This search looks for the strain along [1-100] under uniaxial stress that gives SiO2 (P6_222) a minimum direct gap of 7.545 eV. The tolerance is 0.010 eV. Each run uses HSE06@PBE in GPAW. All structures had first been relaxed with PBEsol. The search is limited to -4.5, -3, -1.5 and 0 %. Runs cannot be made at any other setting.

The search starts at 0 %. The result is 7.641 eV. The first run used the setting at one end of the range. Its value was too high. Only settings on one side remain. The next run uses -3 %. It gives 7.567 eV. The last two runs suggest, on a straight line, a setting of about -3.9 %. The nearest available one is -4.5 %. At -4.5 %, the value is 7.508 eV. The search ends without a match. The results for -4.5 % and -3 % bracket 7.545 eV. No setting lies between them. Neither is close enough. The best is -3 %, which gives 7.567 eV. A line through both results crosses the target near -3.6 %.